## Finding a crystal with the wanted density among crystals of four elements

This page records a search among 14 crystals of four elements for a density of 2.77 g/cm³ (tolerance 0.20 g/cm³). Calculations were done one by one with AM05 in SIESTA.

The table below lists the mean atomic mass of each candidate, which was already known.

```
candidate	structure	mean atomic mass (u)
K2NaScF6	P4/mmm	26.0
ScGaCu2O4	P-3m1	38.2
Al6CoNi3Rh2	Pmm2	50.2
AgAuPdSn	Pmn2_1	132.5
KNaSeO4	P-3m1	29.3
NbCrS2O10	P4	26.4
GaIn3Bi3As	Pmm2	139.5
Ba2ZrHfO6	P4/mmm	64.0
Ba2TiNbO6	Fm-3m	51.1
Rb3K3Au2O2	P-4m2	80.0
NaAl2AgTe4	I-4	86.9
BaSrSn2Se6	Imm2	93.6
LaB2ClO4	P-1	32.5
V2ZnCdO7	C2	35.6
```

For crystals of four elements, earlier results point to a pattern: a higher mean atomic mass usually comes with a higher density. That is what I went by here.

The search starts at Rb3K3Au2O2, whose density is 4.25 g/cm³.

Since the result is above the target, I picked Ba2TiNbO6, with a lower mean atomic mass of 51.1 u. Its result is 6.46 g/cm³.

Ba2TiNbO6 did not follow the rule of thumb and moved away from the target, so mean atomic mass alone does not decide it. The search goes on. Since the result is above the target, I picked K2NaScF6, with a lower mean atomic mass of 26.0 u. Its result is 2.75 g/cm³.

The result for K2NaScF6 is 2.75 g/cm³, close enough to 2.77 g/cm³. Done after three runs.